# Finding the pressure that gives ZnSe (wurtzite) a target density

For ZnSe (wurtzite), we search for the pressure that gives a density of 5.30 g/cm³ within 0.01 g/cm³, using Stillinger-Weber in LAMMPS. Runs exist only at the following settings: 0, 0.5, 1 and 2 GPa.

At 0 GPa, the first calculation yields 5.26 g/cm³. Because the value is too low and pressure raises the density, the search chooses 1 GPa next. That run returns 5.35 g/cm³. The last two runs, joined by a straight line, point to about 0.44 GPa. The closest available setting, 0.5 GPa, gives 5.30 g/cm³. This value falls within the tolerance of the target, so the search ends here after three runs.